This section determines the biaxial strain in the (0001) plane at which the mean nearest-neighbour distance of K2TaNbO6 (R3m) reaches 2.089 Å, within 0.001 Å. The question is answered by calculations with PW91 in SIESTA. Results can be obtained at 0, +1.5, +3 and +4.5 %, and at no other settings.

A first calculation is carried out at 0 % and returns 2.105 Å. Because the initial run employed an extreme setting and its result exceeded the target, the search can continue in one direction only. The setting +1.5 % is taken next and yields 2.098 Å. A linear estimate based on the last two results places the target near +3.4 %. The run is therefore made at +3 %, the closest available setting, and yields 2.094 Å. Drawing a straight line through the two most recent runs gives an estimate of about +4.9 %. Of the available settings, +4.5 % lies nearest, and the run there gives 2.089 Å. The result is therefore close enough to the target of 2.089 Å, and the search ends after four runs.